Using the unnamed code at the PBE+D3(BJ) level, we search for the pressure that brings the lattice parameter b of VBrCl (Cm) to 3.6337 Å within 0.0020 Å. Within this study, simulations are restricted to 0, 0.5, 1, 1.5 and 2 GPa.

At 1.5 GPa, the initial calculation yields 3.6438 Å.

The value so far is too high. Since pressure usually shortens the lattice parameters, the next run uses 2 GPa and gives 3.6344 Å. Agreement with the target of 3.6337 Å is within the tolerance, which concludes the search after two runs.